### Share of Rb replaced by Cs required for a chosen volume per atom in Rb (bcc)

The aim is to find the share of Rb replaced by Cs at which Rb (bcc) has a volume per atom of 84.09 Å³ to within 1.00 Å³, using PET-OMAD-S in UPET. The settings open to us are limited to 0, 25, 50, 75 and 100 %.

The run at 50 % comes out at 96.35 Å³. Too high, but a single run gives no direction, so we added a run at 100 %. It gives 104.51 Å³. That step went the wrong way, so we tried 0 %, on the other side, which gives 84.55 Å³. Close enough to 84.09 Å³, so the search is complete.